The aim is the strain along [0001] under uniaxial stress at which the maximum atomic spin moment of V3Fe3Sn2 (P-6m2) comes to 2.111 μB, within 0.008 μB. The runs use PBE in VASP 6.6.1. The accessible settings are limited to 0, +1.5, +3 and +4.5 %.

At 0 %, the first run yields 2.043 μB.

The opening run, at an extreme setting, gave too low a value. That leaves settings on a single side. Next is +1.5 %, with a result of 2.106 μB. Result: +1.5 %, giving 2.106 μB, which meets the target after two runs.